Using PET-OMAD-S in UPET, the transverse speed of sound is calculated for one candidate after another, in order to find which of 13 crystals of space group I4mm that contain germanium reaches 4.3 km/s within 0.1 km/s. The table below lists the mean atomic mass of each candidate, which is already known.

| candidate | mean atomic mass (u) |
|---|---|
| SrCuGe3 | 73.8 |
| Zr4Ag4Si3Ge5 | 77.7 |
| WSiGe | 94.9 |
| VSiGe | 50.6 |
| SrPdGe3 | 82.4 |
| Ti3NbGe2 | 63.6 |
| SrAgGe3 | 82.7 |
| SrMg2InGe | 64.7 |
| Pd2Pt2SiGe3 | 106.1 |
| PdPt3SiGe3 | 117.2 |
| Ti3TaGe2 | 78.3 |
| SrAuGe3 | 100.5 |
| MoSiGe | 65.6 |

The choice is guided by earlier results for crystals of space group I4mm that contain germanium: where the mean atomic mass is higher, the transverse speed of sound mostly takes a smaller value.

The first crystal calculated is Ti3NbGe2, with a result of 2.9 km/s. The value is too low. Taking VSiGe next, whose mean atomic mass is 50.6 u and thus lower, gives 4.3 km/s. This crystal is therefore the one sought, and the search ends.